At which biaxial strain in the (11-20) plane does the mean nearest-neighbour distance of InAs (wurtzite) come to 2.6416 Å, within 0.0010 Å? The question is addressed by calculations with PBEsol, carried out in VASP 6.6.1. Calculations are available only at -1, -0.5, 0, +0.5 and +1 %, so the question can be answered only for these settings.

A first calculation is made at 0 % and gives 2.6353 Å.
It is known that stretching a crystal usually moves its atoms apart. With the current value too low, the search therefore continues at +1 %, where the result is 2.6420 Å.
In total two runs were needed, as this result falls within the tolerance.
Between the runs, interpolation gives about +0.940 % as the setting for exactly 2.6416 Å.